At which strain along [010] under uniaxial stress does the density of NbVO5 (Pmn2_1) come to 4.142 g/cm³, within 0.004 g/cm³? We determine this with r2SCAN in VASP. Only the settings -3, -2, -1 and 0 % are open to calculation.

The search begins at 0 %, where the result is 4.062 g/cm³. The current result is too low. It is known that stretching a crystal usually lowers its density. The search accordingly steps to -2 %, where the value becomes 4.117 g/cm³. Drawing a straight line through the last two results, we expect the target at about -2.9 %. The nearest setting, -3 %, yields 4.143 g/cm³. With this value inside the tolerance, no further run is needed.